# Tuning the mean nearest-neighbour distance of MoP (WC type) by adjusting the shear strain between [1-100] and [11-20]

Calculations with CHGNet 0.3.0, run in the chgnet package, are used to find the shear strain between [1-100] and [11-20] that brings the mean nearest-neighbour distance of MoP (WC type) to 2.4515 Å, allowing 0.0007 Å either way. The choice is limited, as the calculations can be carried out only at 0, +1.12, +2.25 and +3.38 %.

We begin at 0 %, which yields 2.4644 Å. The search began at an extreme setting, and the result came out too high. That leaves settings on one side only. Trying +2.25 % next gives 2.4542 Å. The last step went the right way but not far enough, so the next run is at +3.38 %, further on. It gives 2.4513 Å. That lies within the tolerance, and no further runs are needed. If we interpolate between the runs, the setting for exactly 2.4515 Å is about +3.30 %.